Search among single layers for a prescribed work function

Calculations with vdW-DF-C09 in SIESTA were performed for one candidate at a time, to identify which of 13 single layers has a work function of 5.90 eV within 0.05 eV. For each candidate, the mean nearest-neighbour distance is available from earlier calculations and is given in the following table.

```
candidate  mean nearest-neighbour distance (Å)
HfWSe4                                  2.5959
TaWMoS6                                 2.4180
ZrSnSe3S                                2.6233
Hf3SnS8                                 2.5484
NbSn3S8                                 2.5366
CoTe2                                   2.5542
CuI2                                    2.5745
LaTe3                                   3.1943
VWSe4                                   2.5193
ZrTeSe                                  2.7536
YCl                                     2.7489
InSbSe3                                 2.7766
NbMoS4                                  2.4268
```

For single layers, earlier results indicate that the work function tends to be smaller when the mean nearest-neighbour distance is larger. This was used to select the next candidate. The search starts with LaTe3, which gives 5.32 eV. Since the value falls short of the target, InSbSe3 was taken next because of its smaller mean nearest-neighbour distance of 2.7766 Å. The result is 5.60 eV. The result is too low. The next candidate, ZrSnSe3S, has a smaller mean nearest-neighbour distance (2.6233 Å) and gives 5.92 eV. With this result within the tolerance, the search is complete. It required three runs.